Pressure as a control on the density of In2BiSb (P4mm)

This search targets a density of 8.7 g/cm³, within 0.1 g/cm³, for In2BiSb (P4mm). The variable is the pressure, and PBE+D3(BJ) calculations in the unnamed plane-wave code supply each value. Runs are available at 0, 1.5, 3 and 6 GPa and at no other settings.

The first run, at 0 GPa, gives 8.2 g/cm³. The current result is too low, and pressure raises the density. The next run therefore uses 1.5 GPa and yields 8.4 g/cm³.

A straight line through the last two runs reaches the target at about 3.7 GPa. The nearest available setting is 3 GPa, and it gives 8.7 g/cm³. With this result inside the tolerance, the search concludes.